### Which biaxial strain in the (0001) plane gives CaGa2P2 (P6_3/mmc) the volume per atom we want

What biaxial strain in the (0001) plane puts the volume per atom of CaGa2P2 (P6_3/mmc) at 21.83 Å³? Within 0.05 Å³ is good enough. We try settings one by one with PBE in VASP 6.6.1. Runs are possible at 0, +0.8, +1.6 and +2.4 %. That's the full list.

First run: +0.8 %. Result: 21.69 Å³.
Right now we are too low. Here is the physics: stretching a crystal usually gives it more volume. That points to +2.4 %. The result is 22.21 Å³.
The straight line through the last two results reaches the target near +1.23 %. So next is +1.6 %, the closest we have. That gives 21.95 Å³.
So the search ends without a match. The target is 21.83 Å³. It sits between +0.8 % and +1.6 %. There is no setting between those two. The best we have is +1.6 %, which gives 21.95 Å³. A linear estimate puts the target at about +1.23 %.